The aim here is to find the pressure at which NbN (rock salt) has a mean nearest-neighbour distance of 2.208 Å, to within 0.001 Å, using r2SCAN in VASP. The calculations are limited to a fixed set of settings, namely 0, 2.5, 5, 7.5 and 10 GPa.

The first run, at 0 GPa, gives 2.225 Å.

So far the value is too high. Since pressure usually brings the atoms closer together, the next run moves to the side that this points to, with 5 GPa, and gives 2.213 Å.

A linear estimate from the last two results puts the target near 7.1 GPa. We therefore run at 7.5 GPa, the closest available setting, and obtain 2.208 Å.

That is within the tolerance, so the search stops here.

Here are all of the runs from this part, in the order in which they were made.

| pressure (GPa) | mean nearest-neighbour distance (Å) |
|---|---|
| 0 | 2.225 |
| 5 | 2.213 |
| 7.5 | 2.208 |